# Pressure and the density of LiZnAs (half-Heusler)

The aim is to find the pressure at which LiZnAs (half-Heusler) has a density of 5.3 g/cm³ within 0.1 g/cm³, using r2SCAN+rVV10 calculations in VASP. Runs are available only at 0, 4, 8, 12 and 16 GPa.

We begin at 0 GPa and obtain 4.8 g/cm³. The last result is too low. Given that pressure raises the density, the search continues with 8 GPa. The result there is 5.3 g/cm³. The search is complete after two runs, since this value is within the tolerance.